So here's the problem: of 11 crystals of two elements, which one has a longitudinal speed of sound of 5.79 km/s, to within 0.20 km/s? We'll compute the longitudinal speed of sound one candidate at a time, with PBE in VASP 6.6.1. The mean atomic mass of every candidate is known in advance, so here it is.

```
candidate             mean atomic mass (u)
Cd3Pd (Cu3Au type)                     111
AuPt (R-3m)                            196
Ge3Sn (P-4m2)                           84
TiMo2 (I4/mmm)                          80
Zn3Mo (Cu3Au type)                      73
TiZn (R-3m)                             57
Li3P (Fm-3m)                            13
Mg2Pt (antifluorite)                    81
Co3Au (Cu3Au type)                      93
HfO2 (P2_1/c)                           70
FeSi2 (P4/mmm)                          37
```

We can lean on what is known for crystals of two elements. There, those with a higher mean atomic mass have mostly shown a lower longitudinal speed of sound, and this guides the choice.

1. First we calculate FeSi2. The result is 8.38 km/s.
2. The value is above the target, so we move to Cd3Pd, with its higher mean atomic mass of 111 u. It gives 3.43 km/s.
3. Fitting a straight line through the last two results gives a mean atomic mass near 76 u. We pick Zn3Mo, at 73 u, the nearest one left, and get 5.32 km/s.
4. The linear estimate says a mean atomic mass of about 64 u. The best match left is HfO2, with 70 u, and it comes out at 5.80 km/s.

So this crystal is the match, and the search ends after four runs.